# The pressure at which HfCo2Si2 (I4/mmm) reaches a target lattice parameter a

At which pressure does the lattice parameter a of HfCo2Si2 (I4/mmm) come to 3.7026 Å, within 0.0050 Å? Calculations with PBE, run in VASP 6.6.1, are used to find out. The settings open to calculation are limited to 0, 4, 8, 12 and 16 GPa.

At 8 GPa, the first calculation gives 3.6774 Å. At this stage the result is too low. It is known that pressure usually shortens the lattice parameters, so the search moved to 4 GPa, which gave 3.7012 Å. That is close enough to the target of 3.7026 Å, and the search stops after two runs.